Among 13 crystals that contain hydrogen, the one with a maximum zone-centre phonon frequency without LO shift of 3343.8 cm⁻¹ is to be found, to within 100.0 cm⁻¹. The candidates are calculated one at a time in the unnamed plane-wave code with PBEsol.

Earlier calculations have provided the mean nearest-neighbour distance of all candidates. They are collected in the following table.

| candidate | structure | mean nearest-neighbour distance (Å) |
|---|---|---|
| ThPd2H2 | P6/mmm | 1.963 |
| Cd2AsH | P4/mmm | 2.353 |
| MgTeH2O5 | C2/c | 1.552 |
| VH | rock salt | 1.950 |
| KPrH2 | P-3m1 | 2.541 |
| Th2InH4 | I4/mcm | 2.207 |
| SrH2 | fluorite | 2.509 |
| MgHgH3F | Amm2 | 1.896 |
| Mg2AsH | P4/mmm | 2.276 |
| ZnTeH4N2 | P2_1 | 1.361 |
| NaLi3H8N4 | C2 | 1.310 |
| Ag2H6SeSO10 | P1 | 1.356 |
| MoH | P4_2/mmc | 1.819 |

The choice of candidates can be guided by earlier results for crystals that contain hydrogen. In those, the maximum zone-centre phonon frequency without LO shift was mostly lower when the mean nearest-neighbour distance was larger.

The first candidate is MoH, for which a maximum zone-centre phonon frequency without LO shift of 1610.0 cm⁻¹ is obtained.

This result is too low, so a crystal with a smaller mean nearest-neighbour distance is chosen next: NaLi3H8N4, whose mean nearest-neighbour distance is 1.310 Å. It gives 3395.2 cm⁻¹.

This result lies within the tolerance, and the search among the crystals is stopped here after two runs.